**Finding the shear strain between [001] and [100] at which CaH2 (Pnma) reaches a target band gap**

The goal is a band gap of 3.006 eV for CaH2 (Pnma), within 0.002 eV, by adjusting the shear strain between [001] and [100]. The runs below were done with PBE in the unnamed code. The set of settings is fixed at 0, +2.25, +4.5 and +6.75 %, and runs outside that set are not possible.

The first run, at 0 %, gives 3.011 eV. At an end of the range, the first value was too high. There is nothing further out to try, so the search steps inward to +2.25 %, where the value is 3.006 eV. This result is close enough to 3.006 eV, and the search ends after two runs.